**Screening of crystals of space group P-3m1 by volume per atom**

Task: among 14 crystals of space group P-3m1, find one with a volume per atom of 13.59 Å³ ± 0.40 Å³. Candidates are calculated one by one with PBE+U in VASP 6.6.1.

The candidates are listed with their known mean atomic masses:

| candidate | mean atomic mass (u) |
|---|---|
| Sr3V2FeO9 | 38 |
| ScAlIn2O4 | 46 |
| V2AlInO8 | 31 |
| AlGaCu2O4 | 36 |
| Rb3HoV2O8 | 47 |
| Ti2CrCu6F18 | 32 |
| Na2CoO2F | 26 |
| K3V2BiO8 | 40 |
| ScCr2Mo4O17 | 34 |
| V2Ag4O7 | 50 |
| Sm2Eu3Ge8Sn2 | 105 |
| K2V2Sb2O7 | 41 |
| NiCu2O2F | 39 |
| Cs2Ni2Sb2O7 | 57 |

In earlier results for crystals of space group P-3m1, the volume per atom is mostly larger where the mean atomic mass is higher. This was taken as a guide for the search among crystals of space group P-3m1.

For NiCu2O2F, taken first, the volume per atom is found to be 10.29 Å³. This is too low, so a crystal with a higher mean atomic mass is taken next: V2Ag4O7, with 50 u. It gives 17.53 Å³. A straight line through the last two results puts the target at a mean atomic mass of about 44 u. Of those left, ScAlIn2O4 comes nearest (46 u) and gives 13.49 Å³. This crystal is the one sought, and the search ends here.